This entry searches 9 crystals of space group Cmcm for a band gap of 2.4 eV, allowing a deviation of 0.1 eV. Each candidate is calculated separately with PBE+D3(BJ) in Quantum ESPRESSO. The table below gives, for each candidate, the formation energy obtained in earlier calculations.

```
candidate,formation energy (eV/atom)
CuO2,-0.0213
CuSe,-0.0618
LaTe3,-1.1040
NaBBr4,-1.0337
AgBiSCl2,-0.7258
NaPBr4,-0.7880
NaGaBr4,-1.2877
CuBiSCl2,-0.6957
LiBiSCl2,-1.2330
```

The choice follows a trend seen in earlier results for crystals of space group Cmcm, in which a higher formation energy mostly goes with a smaller band gap.

1. The first candidate is CuBiSCl2, for which the band gap comes out as 0.7 eV.
2. Being too low, this result points to a crystal with a lower formation energy. The choice falls on LiBiSCl2 (-1.2330 eV/atom), which yields 2.4 eV.

Its value lies within the tolerance, and this crystal is accordingly the one that was sought. The search required two runs.